### Adjusting the biaxial strain in the (11-20) plane to reach a wanted volume per atom in YScIn2N4 (P3m1)

Problem: at which biaxial strain in the (11-20) plane does the volume per atom of YScIn2N4 (P3m1) reach 15.956 Å³, within 0.040 Å³? We answer this with calculations using MACE-MPA-0+D3(BJ) in MACE 0.3.16. The allowed settings are -3, -1.5, 0, +1.5 and +3 %, and no others.

At 0 %, the calculation gives 15.741 Å³.

The value so far is too low. We know that stretching a crystal usually gives it more volume. This tells us which side to search. The next setting is +1.5 %, and it gives 15.969 Å³.

The result agrees with the target 15.956 Å³ within the tolerance. We stop after two runs.

Interpolation between the calculated points gives about +1.41 % for exactly 15.956 Å³.